Exercise: the pressure that gives SiGeO4 (C2/m) a chosen lattice parameter a

At what pressure is the lattice parameter a of SiGeO4 (C2/m) equal to 8.695 Å, within 0.004 Å? We answer with MACE-MPA-0 runs in MACE. The available settings are limited to 0, 1.5, 3 and 6 GPa.

We begin at 0 GPa and obtain 8.716 Å.

So far the result is too high, and pressure usually shortens the lattice parameters. This points to 3 GPa, which gives 8.670 Å.

A straight line through the last two runs reaches the target at about 1.4 GPa. The nearest available setting is 1.5 GPa, which gives 8.692 Å.

This lies within the tolerance, so the search ends after three runs.